## Finding the strain along [100] under uniaxial stress that gives AlGa2InAs4 (Pm) a chosen band gap

At which strain along [100] under uniaxial stress does the band gap of AlGa2InAs4 (Pm) reach 0.790 eV, within 0.010 eV? Calculations with r2SCAN in GPAW 26.7.0 answer this. The choice is limited to -1.5, -0.75, 0, +0.75 and +1.5 %, since runs are possible only there.

Starting at −0.75 %, the value is 0.738 eV.

The result lies below the target, and one run cannot tell which way to move. Trying −1.5 % gives 0.790 eV.

The result is within the tolerance, and no further run is needed.